## Finding the right volume per atom for the pressure of Fe (diamond)

We looked for the volume per atom that brings the pressure of Fe (diamond) to -12.3 GPa, with a tolerance of 1.0 GPa, using revPBE in the unnamed code. The runs were limited to 12.985, 13.574, 14.165, 14.755, 15.345, 15.935 and 16.525 Å³, so no other settings were available to us.

The first run, at 14.755 Å³, gives 0.0 GPa. Our current value is too high. From physics we expect that a smaller volume means a higher pressure. Following that, we chose 15.345 Å³, and it gave -5.2 GPa. Following a straight line through the two latest points, the target should be at roughly 16.15 Å³. At 15.935 Å³, the closest setting available, we get -9.4 GPa. Drawing a straight line through the last two results puts the target near 16.34 Å³, so we ran the closest available setting, 16.525 Å³, and got -12.8 GPa. We stopped here, since this result is within the tolerance. In total the search took four runs.